## Determination of the biaxial strain in the (010) plane at which FeNiPdPt (Pmmm) attains a prescribed density

The biaxial strain in the (010) plane at which the density of FeNiPdPt (Pmmm) reaches 12.939 g/cm³, within 0.030 g/cm³, is determined from calculations with PBE in VASP 6.6.1. The settings accessible to the calculations are restricted to -2.4, -1.2, 0, +1.2 and +2.4 %.

The initial run is performed at 0 % and gives 12.655 g/cm³. It is known that stretching a crystal usually lowers its density. With the value so far too low, -2.4 % was therefore calculated next, giving 12.938 g/cm³. The result therefore agrees with the target of 12.939 g/cm³ within the tolerance, so no further runs were made. In total, two runs were required.